### Finding the biaxial strain in the (100) plane that gives Zn2BrN (Pnma) a chosen in-plane stress

The question is which biaxial strain in the (100) plane brings the in-plane stress of Zn2BrN (Pnma) to 1.180 GPa, within 0.200 GPa. Calculations with PBE in VASP answer it. The set of possible settings is limited to -2.4, -1.2, +1.2 and +2.4 %.

Starting at -1.2 % yields -1.174 GPa.

So far the result is too low. Since more stretching needs more tensile stress, the next setting is +1.2 %. It gave 1.099 GPa.

This meets the target of 1.180 GPa within the tolerance. The search stops after two runs.